Below, the pressure is varied for NiRuGe2 (P2_1) until its lattice parameter a lies within 0.0050 Å of 4.7462 Å. The calculations were done in MACE 0.3.16 with MACE-MPA-0. Results can be looked up for the settings 0, 4, 8 and 12 GPa, but not for any intermediate setting.

The search begins with a run at 0 GPa. The result is 4.7921 Å.

We know that pressure usually shortens the lattice parameters. With the value too high, the next run uses 4 GPa and gives 4.7493 Å.

This is within the tolerance, so the search stops here.